At which share of Zn replaced by Hg does ZnSe (zinc blende) attain a volume per atom of 22.263 Å³, to within 0.300 Å³? This was determined from PBEsol calculations performed with VASP 6.6.1. Calculations are available only at the following settings: 0, 25, 50, 75 and 100 %.

The first run, at 25 %, gives 23.919 Å³. This is too high, and since the direction of change is not yet known, a second run was made at 75 %. It gives 27.213 Å³.

Since the last step increased the deviation, we turned to the other side, at 0 %, which gives 22.401 Å³. The search concludes at 0 %, whose value of 22.401 Å³ meets the target.

All of the calculations discussed in this section are listed below in the order of execution.

```
share replaced (%)  volume per atom (Å³)
25                                23.919
75                                27.213
0                                 22.401
```